Goal: a mean nearest-neighbour distance of 1.749 Å for Sc2SiGeO7 (Cm), within 0.001 Å, by adjusting the biaxial strain in the (001) plane. All runs use r2SCAN+rVV10 in the unnamed code. In this workflow I am limited to the settings -1.6, -0.8, 0, +0.8 and +1.6 %.

The run at 0 % comes first and gives 1.744 Å.

So far the result has been too low. Stretching a crystal usually moves its atoms apart, which is why I chose +1.6 % for the next run. The result was 1.749 Å. The value is within the tolerance, which completes the search in two runs.